**Locating the pressure that yields the required mean nearest-neighbour distance in Si5GeN8 (I-4)**

Runs with PBEsol in Quantum ESPRESSO 7.5 are used to determine the pressure at which Si5GeN8 (I-4) has a mean nearest-neighbour distance of 1.734 Å, within 0.001 Å. The settings open to calculation are limited to 0, 4, 8 and 12 GPa.

The initial calculation, at 0 GPa, returns 1.750 Å.

At this stage the result is too high. It is known that pressure usually brings the atoms closer together, so the search moved to 4 GPa, which gave 1.742 Å.

A linear estimate from the last two runs puts the target at roughly 8.0 GPa. The closest setting available is 8 GPa, and it gives 1.734 Å.

This lies within the tolerance, so the search ends here.